### Si3Ge2Sn (Cm): the share of Ge replaced by C needed for a target volume per atom

Calculations with PET-OMat-S in UPET determine at which share of Ge replaced by C the volume per atom of Si3Ge2Sn (Cm) reaches 15.53 Å³, to within 0.40 Å³. No setting other than 0, 25, 50, 75 and 100 % can be run.

Starting at 25 %, the value is 21.10 Å³. Above the target, and with one run the way to go is unclear. The run at 0 % gives 23.70 Å³. The linear estimate from the last two runs is about 79 %. The closest setting available is 75 %, which gives 17.73 Å³. The step helped but did not reach the target. A run further on, at 100 %, yields 15.35 Å³. This is within the tolerance, so the search ends.